Searching among point defects in crystals that contain phosphorus for a crystal with a chosen change in volume per atom

The aim is to find which of 12 point defects in crystals that contain phosphorus has a change in volume per atom of 0.365 %, within 0.070 %, calculating one candidate at a time with PET-MAD-S 1.6+D3(BJ) in UPET 0.3.1. From earlier calculations, distance to the site's neighbours is already known for each candidate:

| candidate | crystal structure | defect | mean distance to neighbours (Å) |
|---|---|---|---|
| AlGaSbP | I2_12_12_1 | 12.5% Ge | 2.419 |
| Ga2In2AsP3 | Pmm2 | 16.7% Ge | 2.498 |
| GaAlP2 | R3m | 25% Ge | 2.364 |
| Al2GaAs2P | P3m1 | Si-doped, cell of 24 atoms | 2.383 |
| Al5As2P3 | I-4m2 | Zn-doped, cell of 50 atoms | 2.416 |
| InP | zinc blende | Sn-doped, cell of 32 atoms | 2.704 |
| GaInP2 | R3m | Si-doped, cell of 28 atoms | 2.431 |
| Ga4As3P | P-43m | S-doped, cell of 32 atoms | 2.493 |
| TaNbP2 | C2 | 16.7% Ti | 2.501 |
| Ga2In3P5 | R3m | Pb-doped, cell of 30 atoms | 2.600 |
| Ga2In4As3P3 | P3m1 | 11.1% Se | 2.690 |
| Cu3PSe4 | Pmn2_1 | Ag-doped, cell of 32 atoms | 2.606 |

For point defects in crystals that contain phosphorus, earlier results indicate that change in volume per atom is mostly larger where distance to the site's neighbours is larger. The search uses this to pick candidates.

For the first candidate, Pb-doped Ga2In3P5, the change in volume per atom comes out at 1.057 %. Since the result is too high, Ga2In2AsP3 with 16.7% Ge is chosen next for its smaller distance to the site's neighbours of 2.498 Å, and it gives 1.649 %. Against the rule of thumb, Ga2In2AsP3 with 16.7% Ge lands further from the target, which shows that distance to the site's neighbours alone does not decide. The search continues. Since the result is above the target, Si-doped Al2GaAs2P is chosen next for its smaller distance to the site's neighbours of 2.383 Å. Its result is 0.348 %. The search is complete after three runs, since this crystal meets the target.